For BSbO4 (I-4), we ask which thickness of a film with (100) faces gives a mean nearest-neighbour distance of 1.5188 Å, with a tolerance of 0.0010 Å, and answer it with MACE-MPA-0 runs in MACE 0.3.16. Runs can be performed at 4.8, 7.2, 9.6 and 12 Å, but not at any intermediate setting.

At 12 Å, the first result is 1.5309 Å.

The first run used an end setting of the range and gave a value that is too high, so only settings on one side remain. We therefore continue with 7.2 Å, which gives 1.5194 Å. This matches the target of 1.5188 Å within the tolerance, so the search ends.